## Which of the crystals of three elements meets an effective hole mass target

Of 11 crystals of three elements, which reaches an effective hole mass of 0.289 mₑ (tolerance 0.070 mₑ)? Each candidate is calculated in turn with PBEsol in SIESTA.

Candidates and their band gap from prior calculations:

| candidate | band gap (eV) |
|---|---|
| MgZn3O4 (Cmc2_1) | 1.425 |
| InBN2 (P-4m2) | 0.918 |
| PbZrO3 (Amm2) | 2.535 |
| LaAs3O9 (C222_1) | 2.913 |
| Zn3CdS4 (P3m1) | 1.566 |
| Li3GaO3 (R32) | 2.031 |
| Cd8TeSe7 (P3m1) | 0.582 |
| Si5PbC6 (P31m) | 2.005 |
| Hf2SeN2 (Immm) | 1.854 |
| CsLiS (P4/nmm) | 2.730 |
| CsKS (P4/nmm) | 2.376 |

For crystals of three elements, band gap and effective hole mass have mostly risen together in earlier results: a larger band gap, a larger effective hole mass. Candidates are picked accordingly. First candidate: Li3GaO3, with an effective hole mass of 2.181 mₑ. Since the value is above the target, Cd8TeSe7 follows, with its smaller band gap of 0.582 eV. It gives 0.176 mₑ. Straight-line estimate: band gap 0.664 eV. Next: InBN2, at 0.918 eV. Result 0.325 mₑ. The target was 0.289 mₑ, and this crystal meets it. Search stopped after three runs.